Which of the crystals of space group Imm2 that contain nitrogen has the wanted formation energy

Among 15 crystals of space group Imm2 that contain nitrogen, which has a formation energy of -0.54 eV/atom? We accept a deviation of 0.06 eV/atom. The formation energy comes from PBEsol calculations in VASP, one candidate at a time. Each candidate's volume per atom, taken from earlier calculations:

\begin{tabular}{lr}
\hline
candidate & volume per atom (Å³) \\
\hline
GaIn2SbN2 & 18.78 \\
Zr3HfTiN5 & 11.26 \\
B3PN2 & 7.65 \\
B3P2N & 9.51 \\
LiNO2 & 10.07 \\
GaB2N3 & 7.41 \\
Ga5P4N & 18.06 \\
Hf2TiNb4N7 & 10.61 \\
TiTaNbN3 & 10.12 \\
Ta5MoC3N3 & 11.46 \\
Al2Ga3Sb3N2 & 20.12 \\
TiSnP2N6 & 13.33 \\
HfTiTaN3 & 10.43 \\
Ga2InSbN2 & 16.91 \\
Ga3AsN2 & 14.43 \\
\hline
\end{tabular}

A guide for crystals of space group Imm2 that contain nitrogen: when the volume per atom is larger, the formation energy is mostly higher. Earlier results show this.

Starting with Hf2TiNb4N7, we obtain -1.55 eV/atom.

The value is too low. Next comes Ga2InSbN2, whose volume per atom is larger, at 16.91 Å³. It gives -0.15 eV/atom.

A straight line through the last two results puts the target at a volume per atom of about 15.15 Å³. The closest remaining candidate is Ga3AsN2, at 14.43 Å³. It gives -0.30 eV/atom.

That is too high. So we take a crystal with a smaller volume per atom: Ta5MoC3N3, at 11.46 Å³. It gives -0.75 eV/atom.

Assuming a straight line through the last two results, the target lies at a volume per atom of about 12.85 Å³. We pick TiSnP2N6, whose volume per atom of 13.33 Å³ is closest, and get -0.52 eV/atom.

The target was -0.54 eV/atom, and this crystal meets it. We stop after five runs.